This entry determines the biaxial strain in the (0001) plane at which RbYS2 (R-3m) attains a band gap of 1.92 eV, within a tolerance of 0.01 eV. The calculations use PBEsol and were run in Quantum ESPRESSO 7.5. Only the settings -3, -2, -1 and 0 % are accessible to calculation.

Starting at 0 %, one obtains 2.16 eV. A value that is too high at the extreme setting used first confines the search to one side. Accordingly, the next run is made at -2 % and gives 2.00 eV. On a linear estimate from the preceding two runs, the target should be met near -3.0 %. The next run is at -3 %, the nearest setting available, and gives 1.91 eV. The result is thus close enough to the target, and the search is complete after three runs.